# Finding the strain along [001] under uniaxial stress that gives GeSn3Pb4 (P2) a desired transverse strain

Suppose we need the transverse strain of GeSn3Pb4 (P2) to be -0.32 %, within 0.07 %. Calculations with r2SCAN in VASP tell us which strain along [001] under uniaxial stress achieves this. Calculations are available only at the following settings: -2, -1, +1 and +2 %.

Starting at -2 %, the result is 0.74 %. With the result too high, we can rely on a simple physical fact: a crystal that is stretched in one direction usually shrinks across it. The setting that this suggests next is -1 %, and it gives 0.37 %.

A straight line through the last two runs reaches the target at about +0.9 %. The nearest available setting is +1 %, which gives -0.35 %. The result lies within the tolerance of the target value, so no further runs are needed.